# Locating a target volume per atom for Nb2Co7WMo3 (R3m) by scanning the biaxial strain in the (11-20) plane

For Nb2Co7WMo3 (R3m), the biaxial strain in the (11-20) plane giving a volume per atom of 13.24 Å³ within 0.02 Å³ is sought through MACE-MPA-0 calculations in MACE. Runs are available at -0.75, 0, +0.75 and +1.5 % and at no intermediate values.

Initially, at +1.5 %, the value is 13.31 Å³. Physical reasoning sets the next step: stretching a crystal usually gives it more volume. As the value is too high, the search continues at 0 % and obtains 13.09 Å³. From a straight line through the two latest results, the target lies near +1.02 %. We use +0.75 %, the closest setting, and obtain 13.20 Å³. Although the target of 13.24 Å³ falls between the results for +0.75 % and +1.5 %, neither neighbouring setting is within the tolerance. The nearest result, 13.20 Å³, comes from +0.75 %. Interpolating linearly gives an estimate of about +1.02 %.

The complete sequence of calculations is summarized in the following table, in order of execution.

```
strain (%)  volume per atom (Å³)
1.5                        13.31
0                          13.09
0.75                       13.20
```